At which biaxial strain in the (11-20) plane does the density of CoNiPd (P3m1) reach 9.99 g/cm³ within 0.01 g/cm³? Determined by calculations with SevenNet-0 in SevenNet. Only the settings -3, -2, -1 and 0 % are available for runs.

At 0 %: 9.81 g/cm³. As stretching a crystal usually lowers its density, a value that is too low points to −1 %. That run gives 9.90 g/cm³. The last two runs, joined by a straight line, put the target near −2.0 %. At −2 %, the closest setting available: 9.99 g/cm³. This meets the target: 9.99 g/cm³ at −2 %, reached in three runs.